Using r2SCAN in VASP, we search for the pressure at which the lattice parameter c of LuPb2AsO6 (P4/mmm) lies within 0.01 Å of 7.74 Å. In this exercise the calculations can be carried out only at the settings 0, 5, 10, 15 and 20 GPa, so the answer must be chosen from among these values.

A first calculation at 20 GPa yields 7.57 Å.

So far the value is too low. Since pressure usually shortens the lattice parameters, the next setting should lie on the side that corrects this, and we therefore try 10 GPa, which gives 7.67 Å.

A linear estimate from the last two points puts the target at roughly 3.0 GPa, so the next run is at 5 GPa, the nearest setting we can use. It yields 7.74 Å.

This is within the tolerance of the target, so the search ends here.